### Matching an elastic constant C12 within crystals with the zinc-blende structure

The goal is to find, among 10 crystals with the zinc-blende structure, one with an elastic constant C12 of 66 GPa ± 5 GPa. Each candidate is calculated with optB88-vdW in CP2K 2026.2. Known values of volume per atom from earlier calculations are collected here for all candidates.

| candidate | volume per atom (Å³) |
|---|---|
| AlAs | 23.521 |
| ZnS | 20.300 |
| AlSb | 30.331 |
| GaAs | 24.109 |
| SiGe | 22.174 |
| SiSn | 28.355 |
| GaN | 11.905 |
| TiC | 13.213 |
| SiC | 10.483 |
| TaC | 14.013 |

In earlier results for crystals with the zinc-blende structure, the elastic constant C12 is mostly lower where the volume per atom is larger. The search relies on this within these crystals.

The search begins with TaC, whose elastic constant C12 is 175 GPa. Above the target, so the search turns to a larger volume per atom. SiSn, at 28.355 Å³, yields 34 GPa. A straight line through the last two results puts the target at a volume per atom of about 25.100 Å³. Of the remaining candidates, GaAs comes nearest (24.109 Å³) and gives 41 GPa. Too low. The next candidate, ZnS, has a smaller volume per atom of 20.300 Å³ and gives 58 GPa. The search was aimed at 66 GPa and is now closed without a result. Going by the results and the rule used to pick candidates, the volume per atom should lie between 14.013 Å³ and 20.300 Å³. No untried candidate sits in that interval. The best approach came from ZnS, with 58 GPa.